# Biaxial strain in the plane normal to [001] required for a given volume per atom in MgS (rock salt)

Calculations (PBEsol, the unnamed code) are used to find at which biaxial strain in the plane normal to [001] the volume per atom of MgS (rock salt) equals 17.65 Å³, to within 0.05 Å³. No settings other than -2.5, 0, +1 and +1.5 % can be run.

The search begins at 0 %, which gives 17.39 Å³.

Because stretching a crystal usually gives it more volume, and the value obtained so far is too low, the search was moved to +1 %. This run gave 17.65 Å³. This falls within the tolerance, so no further settings were tried.